The aim here is to find the number of layers at which the electron affinity of MoTe2 (P6_3/mmc) reaches 4.011 eV, within 0.004 eV. The calculations use optB88-vdW in SIESTA. All structures used here had first been relaxed with rev-vdW-DF2. The settings available for the runs were 1, 2, 3 and 4 layers, and no others.

Our first run is at 1 layer, and it comes out at 3.997 eV. Our first run used the outermost setting there is, and the value it gave is too low. That leaves just one side to explore, so we move on to 3 layers, which yields 4.080 eV. Between 1 layer and 3 layers the result crosses the target. At 2 layers, in that range, we get 4.008 eV. Since the result now agrees with the target within the tolerance, no further runs are needed.